### On the share of Mg replaced by Cd required for a chosen density in MgSe (zinc blende)

We determine the share of Mg replaced by Cd at which the density of MgSe (zinc blende) reaches 3.33 g/cm³ to within 0.10 g/cm³, using r2SCAN+rVV10 calculations in VASP 6.6.1. No settings other than 0, 25, 50, 75 and 100 % were included in the calculations.

Starting at 50 %, we obtain 4.50 g/cm³. As the result lies above the target and the direction of change is not yet known, a second calculation is carried out at 25 %. It gives 3.92 g/cm³.

Although the last step approached the target, it fell short, so a run further on, at 0 %, is made. This yields 3.30 g/cm³. Agreement with 3.33 g/cm³ is thus achieved within the tolerance, concluding the search after three runs. Interpolating between the calculated points, the target of 3.33 g/cm³ itself would be attained at about 1.2 %.

A chronological summary of all runs discussed above is provided in the table that follows.

```
share replaced (%),density (g/cm³)
50,4.50
25,3.92
0,3.30
```